### Finding a crystal with a chosen electron affinity among films that contain sulfur

Among 16 films that contain sulfur, one with an electron affinity of 3.51 eV is wanted, to within 0.07 eV. The electron affinity is obtained for each candidate in turn with PBE, using VASP. For each candidate, the band gap is already known from previous calculations and is tabulated below.

```
candidate          crystal structure    film  band gap (eV)
MgHg4S5(11-20)                   R3m   6.3 Å          1.160
SnPbSeS(11-20)                   R3m   4.3 Å          1.393
TiSnS4(110)                     Imma   5.1 Å          0.880
Zn2CdS3(100)                  Cmc2_1  17.8 Å          1.974
Cd3SeS2(11-20)                  P3m1   8.5 Å          1.549
Cd2TeS(11-20)                    R3m   6.7 Å          1.494
SnPb2SeS2(010)                    Cm   8.5 Å          1.104
K2S(111)                antifluorite   8.6 Å          2.009
In2S3(10-11)                    R-3c   5.5 Å          1.395
Cd4HgS5(11-20)                   R3m   8.4 Å          1.415
MgZn3Te2S2(11-20)               P3m1   4.2 Å          2.756
ZnHgTeS(11-20)                   R3m   8.6 Å          1.037
MgZn3SeS3(11-20)                 R3m   5.9 Å          2.559
AlAgSeS(010)                      Cc   4.2 Å          2.713
CdHg2Te2S(11-20)                P3m1   4.5 Å          1.539
ZnCd3Se2S2(010)                   Cm  10.4 Å          1.463
```

For films that contain sulfur, previous results indicate that the band gap and the electron affinity tend to move in opposite directions, a larger band gap mostly accompanying a smaller electron affinity. The next candidate is chosen with this in mind.

1. The first candidate is MgZn3Te2S2(11-20), with an electron affinity of 3.01 eV.
2. Too low, so the search moves to a smaller band gap. AlAgSeS(010), at 2.713 eV, yields 3.49 eV.

This crystal matches the target within the tolerance and is the one sought.